Biaxial strain in the (0001) plane needed for a chosen minimum direct gap in ZnBe5Cd3Hg3S12 (P31m)

Question: at which biaxial strain in the (0001) plane does the minimum direct gap of ZnBe5Cd3Hg3S12 (P31m) reach 0.592 eV, within 0.020 eV? We answer this with LDA calculations in GPAW 26.7.0. We did not relax the structures again here. They had already been relaxed with r2SCAN. The list of possible settings is fixed: -4.5, -3, -1.5 and 0 %. Runs at other settings are not possible.

Starting point: 0 %. This gives 0.683 eV.

Run one sat at the edge of the available settings. The value it gave was too high. So the search can only move one way from here. Next up is -1.5 %, which gives 0.578 eV.

That is close enough to 0.592 eV. We stop after two runs.

If exactly 0.592 eV is needed, interpolation points to about -1.30 %.